**Screening crystals that contain scandium for a target effective hole mass**

We searched among 13 crystals that contain scandium for one with an effective hole mass of 0.71 mₑ, within 0.07 mₑ, calculating the effective hole mass with PBE in Quantum ESPRESSO for one candidate at a time. The table below lists the minimum direct gap of each candidate, as known from earlier calculations.

```
candidate   structure  minimum direct gap (eV)
ScBO3            R-3c                      4.2
LaSc2AlO6          R3                      4.3
Y3Sc2InN6        P3m1                      1.0
Y3Sc3GaN7         R3m                      1.0
KScTeS            R3m                      1.3
Sc3InN4          C2/m                      1.4
ScAlP2           P3m1                      1.8
ScH2F          P4/mmm                      2.2
Sc5AlN6          P31m                      0.8
Sc5Al2N7         C2/m                      1.2
Y2ScInN4           Cm                      1.4
Sc4InN5          C2/m                      1.4
Sc4Al2InN7        R3m                      1.7
```

Earlier results for crystals that contain scandium link a larger minimum direct gap to a larger effective hole mass in most cases, and this tendency served as a guide in choosing among them.

The first candidate, Y2ScInN4, gives an effective hole mass of 0.56 mₑ. As the value lies below the target, the search continued with Sc4Al2InN7, which has a larger minimum direct gap of 1.7 eV and gives 0.64 mₑ. This crystal is therefore the one sought, and the search ended after two runs.